Using PBE+D3(BJ) in VASP, we look for the biaxial strain in the (0001) plane at which Nb2SeO3 (P3m1) reaches a density of 6.206 g/cm³, allowing 0.030 g/cm³ either way. The available settings are -3, -1.5, 0, +1.5 and +3 %, and no others can be run.

Our first run is at -3 %, with a result of 6.410 g/cm³.

Running -1.5 % next gives 6.267 g/cm³. The choice of side comes from the fact that stretching a crystal usually lowers its density, and the value before it was too high.

Going further in the same direction, the run at 0 % gives 6.117 g/cm³.

So the target of 6.206 g/cm³ is bracketed by two neighbouring settings, -1.5 % and 0 %, without either being close enough. The closest result is 6.267 g/cm³, for -1.5 %. A linear estimate between the two puts the crossing at about -0.9 %.